Crystals that contain magnesium screened for Young's modulus

Among 11 crystals that contain magnesium, I searched for one with a Young's modulus of 67.51 GPa, within 7.00 GPa. The calculations used SevenNet-l3i5 in SevenNet, one candidate per run. From earlier calculations we have the formation energy for each candidate:

| candidate | formation energy (eV/atom) |
|---|---|
| Mg2TiGeO6 (R3) | -2.52 |
| Mg2ZnCd3O6 (P2/m) | -1.52 |
| La2MgGeO6 (P4/mmm) | -2.73 |
| MgZnNi (Imma) | -0.30 |
| Mg6Si2B (P-62m) | 0.07 |
| MgZnSi2GeO8 (Cm) | -2.20 |
| MgNi4Si (P-6m2) | -0.31 |
| Mg2SiGeN4 (Pc) | -0.91 |
| MgZnHg2Te4 (I-4) | -0.42 |
| MgZn2Al2Si3N8 (Pm) | -0.95 |
| Mg2InN (R-3m) | -0.44 |

Earlier results for crystals that contain magnesium show that those with a higher formation energy mostly have a lower Young's modulus. I used that to choose among the candidates. The search began with MgZnHg2Te4. That gives 36.73 GPa. That is too low. So the next candidate has a lower formation energy: Mg2SiGeN4, at -0.91 eV/atom. It gives 227.11 GPa. A straight line through the last two results puts the target at a formation energy of about -0.50 eV/atom. Mg2InN comes nearest among those left, at -0.44 eV/atom. It gives 66.86 GPa. So this is the crystal that meets 67.51 GPa.